Finding the biaxial strain in the (0001) plane for a target density in Si5Ge (P3m1)

This search concerns Si5Ge (P3m1) and its density. The target is 2.89 g/cm³, with a tolerance of 0.01 g/cm³. The setting to vary is the biaxial strain in the (0001) plane, and the runs use Tersoff in LAMMPS. Runs can be carried out at -2, -1, 0, +1 and +2 % and at no other settings.

The first setting tried is −2 %. The calculation gives 2.97 g/cm³. At this point the value is too high. The relevant fact is that stretching a crystal usually lowers its density. This points to −1 % as the next setting. The run gives 2.93 g/cm³. Drawing a straight line through the last two results gives about 0.0 % for the target. The nearest setting available is 0 %. It yields 2.89 g/cm³. This value is close enough to 2.89 g/cm³. The search ends after three runs.